At which strain along [1-100] under uniaxial stress does the mean nearest-neighbour distance of MoN (NiAs type) come to 2.181 Å, within 0.001 Å? Calculations with MACE-MPA-0 in MACE answer this. Runs are available only at the following settings: -1.5, 0, +1.5 and +3 %.

Starting at 0 %, the calculation gives 2.174 Å. Going to +3 % is the natural next step, because the value is too low and stretching a crystal usually moves its atoms apart. The run at +3 % gives 2.181 Å. That is within the tolerance, so the search ends here.